Goal: find which of 11 crystals that contain aluminium has a Debye temperature of 276 K, within 20 K. Candidates are calculated one at a time with PBEsol in VASP.

The mean nearest-neighbour distance of each candidate is known from earlier calculations:

```
candidate     structure  mean nearest-neighbour distance (Å)
Al3Ga3AsP5         P3m1                                 2.37
AlF3               R-3c                                 1.81
Al3GaSb4             Pm                                 2.66
AlGaIn2As2P2       Fmm2                                 2.45
TiAlN2            P-4m2                                 1.93
Al5As4P            Imm2                                 2.42
Sc3Al3InN7         I4mm                                 2.05
Al3InN4              Pm                                 1.91
ZnAlAsS             R3m                                 2.36
AlMo3             Pm-3n                                 2.53
GaAlP2            P-4m2                                 2.36
```

The choice is guided by earlier results for crystals that contain aluminium: there, a larger mean nearest-neighbour distance mostly means a lower Debye temperature.

The first candidate is GaAlP2, with a Debye temperature of 472 K.

Above target. The next candidate, AlMo3, has a larger mean nearest-neighbour distance of 2.53 Å and gives 519 K.

AlMo3 breaks the rule of thumb, moving the result away from the target. So mean nearest-neighbour distance is not all that counts, and the search goes on. Since the value is too high, we pick Al3GaSb4, whose mean nearest-neighbour distance is larger at 2.66 Å. The result is 271 K.

This crystal is therefore the one looked for. Search complete after three runs.